To find a maximum gap near the Fermi level of 0.49 eV, within 0.08 eV, among 12 point defects in crystals that contain bismuth, I ran rVV10 calculations in the unnamed code for one candidate after another.

For each candidate, the distance to the site's neighbours from earlier calculations is as follows.

| candidate | crystal structure | defect | mean distance to neighbours (Å) |
|---|---|---|---|
| Bi4Sb2Te9 | C2/m | Sc-doped, cell of 30 atoms | 3.006 |
| SnBiSbTe4 | C2/m | Ag-doped, cell of 42 atoms | 3.089 |
| GeSnBi4Te8 | C2/m | Sb-doped, cell of 28 atoms | 3.070 |
| BiTeF | P6_3mc | As-doped, cell of 24 atoms | 2.863 |
| BiS2 | C2/m | I-doped, cell of 36 atoms | 2.936 |
| BiSbTe3 | R3m | In-doped, cell of 35 atoms | 3.115 |
| BiI | C2/m | Te-doped, cell of 24 atoms | 3.022 |
| Bi2Sb2Te5S | Cm | Pb-doped, cell of 30 atoms | 3.248 |
| Bi2S2O | Cmme | As-doped, cell of 30 atoms | 2.926 |
| GeBi2Sb2Te7 | P3m1 | In-doped, cell of 36 atoms | 3.120 |
| SrBi2O4 | C2/m | 12.5% S | 2.539 |
| Hg3Bi2S2Cl8 | C2/m | 25% Pb | 2.886 |

Earlier results for point defects in crystals that contain bismuth show that those with a larger distance to the site's neighbours mostly have a smaller maximum gap near the Fermi level, and this is used to guide the choice of candidates. Starting with I-doped BiS2, the result is 0.37 eV. That is too low, so the next candidate should have a smaller distance to the site's neighbours: As-doped Bi2S2O, at 2.926 Å. It gave 0.43 eV. This crystal is accordingly the one that was being looked for, and no further candidates need to be examined.